To find a crystal among 12 films that contain selenium whose ionisation energy is 4.89 eV, within 0.07 eV, we run PBE calculations in GPAW for one candidate at a time. We begin from the band gap of each candidate, known from earlier calculations and shown in the table below.

```
candidate         crystal structure    film  band gap (eV)
Sb2Te2Se(010)                    Pm  14.7 Å          0.376
GeSe2O6(010)                 P2_1/c   7.0 Å          3.269
MgZnSe2(10-10)               P6_3mc   3.6 Å          2.451
SnSe2(001)                    Fd-3m   5.5 Å          0.653
KSbSe2(001)                    P2/c   6.3 Å          1.121
CsBSe3(001)                  P2_1/c   6.1 Å          1.552
Ge2Sn2Te3Se(010)                 Cm   6.5 Å          0.641
BaPbSeS(11-20)                  R3m   4.5 Å          2.397
BiSeCl(001)                    Pnma   7.8 Å          1.776
YPbPSe(110)                  P4/mmm   8.9 Å          0.147
Pb5Se4S(010)                   Immm   9.3 Å          0.789
Li3PSe4(100)                  I-42m  14.9 Å          1.335
```

Since earlier results for films that contain selenium show that a larger band gap mostly goes with a higher ionisation energy, this trend serves as a guide in the search.

We begin with Li3PSe4(100), which gives 5.34 eV.

This is too high, so we turn to a crystal with a smaller band gap: Pb5Se4S(010), with 0.789 eV. It gives 4.52 eV.

A linear estimate from the last two results suggests a band gap near 1.035 eV. The closest remaining candidate is KSbSe2(001), at 1.121 eV, which yields 4.91 eV.

It matches the target of 4.89 eV, and the search stops with this crystal.